### Candidates among crystals that contain gold for a specified density

This brief looks among 13 crystals that contain gold for one with a density of 15.0 g/cm³, with a tolerance of 0.2 g/cm³. Runs use PET-OMat-S+D3(BJ) in UPET, one candidate at a time.

Below, I list the known mean atomic mass of every candidate.

```
candidate	structure	mean atomic mass (u)
CdAu2SnS4	I-42m	94.16
AuSi2P3	Imm2	57.68
AgAuF4	I4/mcm	63.47
AlAuTe2	I-42d	119.79
InAu4Bi	R3	185.28
RbAuCl3	C2/m	77.76
Au2WS4	P-42m	100.86
K3AuGe4	Pmmn	75.60
ScAuGe	half-Heusler	104.85
LiAuTe4	P2/c	119.05
Rb2Au2ICl5	P1	86.90
InAuCl4	R-3m	75.60
AuAsP2Se7	C2	80.60
```

Among crystals that contain gold, a higher mean atomic mass has mostly gone with a higher density in earlier results. This guides which candidate I try next.

I start with InAuCl4, which gives 5.0 g/cm³. Too low. I pick InAu4Bi, with a higher mean atomic mass of 185.28 u, and get 15.1 g/cm³. InAu4Bi gives 15.1 g/cm³, close enough to 15.0 g/cm³. That took two runs in all.